## Search for the pressure that gives BaTiO3 (cubic perovskite) a target lattice parameter a

At which pressure does BaTiO3 (cubic perovskite) have a lattice parameter a of 4.0317 Å? A deviation of up to 0.0050 Å is accepted. The search uses PET-OMat-S calculations run in UPET 0.3.1. Calculations can be performed at 0, 4, 8, 12 and 16 GPa and at no other setting.

Run 1: 4 GPa. Result: 4.0019 Å. The last result was too low. It follows from physics that pressure usually shortens the lattice parameters. The search accordingly proceeds to 0 GPa. The run gives 4.0335 Å. This value is within the tolerance around the target of 4.0317 Å. The search is complete after two runs. Interpolation between the runs places the exact value of 4.0317 Å at about 0.23 GPa.